Candidates are 10 crystals that contain copper. Want elastic constant C33 at 184.5 GPa, within 3.0 GPa. EAM in LAMMPS 22 Jul 2025, one at a time.

The table lists the volume per atom for each candidate. These values come from earlier calculations.

```json
[
  {"candidate": "CoCu2Pt", "structure": "R3m", "volume per atom (Å³)": 12.328},
  {"candidate": "NiCu2Pt", "structure": "R3m", "volume per atom (Å³)": 12.192},
  {"candidate": "CoNiCu2", "structure": "R-3m", "volume per atom (Å³)": 11.379},
  {"candidate": "CoCu2Ag3", "structure": "P4mm", "volume per atom (Å³)": 14.604},
  {"candidate": "Co3NiCu4", "structure": "P4/mmm", "volume per atom (Å³)": 11.403},
  {"candidate": "Cu6Pt", "structure": "R-3m", "volume per atom (Å³)": 12.127},
  {"candidate": "Fe2Co3Cu3", "structure": "P-4m2", "volume per atom (Å³)": 11.585},
  {"candidate": "AlCu2Pt", "structure": "R-3m", "volume per atom (Å³)": 12.950},
  {"candidate": "AlFeCu3Pd3", "structure": "P-4m2", "volume per atom (Å³)": 13.687},
  {"candidate": "Cu2AgPt", "structure": "I-4m2", "volume per atom (Å³)": 13.578}
]
```

Among crystals that contain copper, earlier results link a larger volume per atom to a lower elastic constant C33 in most cases. The choice follows this.

Run 1 is Fe2Co3Cu3. Its elastic constant C33 comes out at 154.4 GPa. This is below the target, so a crystal with a smaller volume per atom is next: CoNiCu2, with 11.379 Å³. It gives 268.7 GPa. From the last two results, a straight line points to a volume per atom of about 11.531 Å³. Ran Co3NiCu4 (11.403 Å³): 185.8 GPa. That matches the target of 184.5 GPa. This is the crystal we looked for.